Among 13 crystals of space group P4/mmm, we seek one with a maximum atomic spin moment of 0.9 μB to within 0.1 μB, calculating the maximum atomic spin moment with PBE in VASP for one candidate at a time.

Earlier calculations provide the mean nearest-neighbour distance for every candidate, as summarised in the following table.

| candidate | mean nearest-neighbour distance (Å) |
|---|---|
| FePd3 | 2.744 |
| Fe2CoPd | 2.515 |
| LaV2AgO6 | 2.065 |
| MnNi2Mo | 2.574 |
| La2NiSiO6 | 1.990 |
| Mn2ZnFeC | 2.067 |
| Mn3Ni8Pt | 2.527 |
| V2SiN | 2.260 |
| Fe3Pd2 | 2.618 |
| Ba3Ti2TaO9 | 2.172 |
| BaHfTi2O6 | 2.088 |
| Mn2CoNi | 2.498 |
| MnIn2Ni | 2.766 |

In the case of crystals of space group P4/mmm, earlier work shows that a larger mean nearest-neighbour distance is largely associated with a larger maximum atomic spin moment, and the search is steered accordingly.

The initial calculation, for Mn2CoNi, returns a maximum atomic spin moment of 3.3 μB. With the value too high, a smaller mean nearest-neighbour distance is sought, and La2NiSiO6 (1.990 Å) is selected. It returns 0.5 μB. From a linear estimate through the last two points, the target should lie at a mean nearest-neighbour distance of approximately 2.063 Å. We therefore calculate LaV2AgO6 (2.065 Å), the nearest remaining candidate, obtaining 0.9 μB. The result agrees with 0.9 μB within the tolerance, so this crystal is the one sought.